To find out at which strain along [100] under uniaxial stress the transverse strain of BaH2 (Pnma) equals 0.290 % to within 0.050 %, a series of PBEsol calculations was run in VASP. Only the settings -2.4, -1.2, +1.2 and +2.4 % were available for the runs.

Starting at +2.4 %, the calculation returns −0.510 %. It is known that a crystal that is stretched in one direction usually shrinks across it. As the current value was too low, this pointed towards +1.2 %, and that run returned −0.261 %. A linear estimate from the last two runs puts the target near −1.5 %, so I chose the nearest available setting, −1.2 %, where the result is 0.269 %. This meets the target of 0.290 % within the tolerance, which brought the search to an end.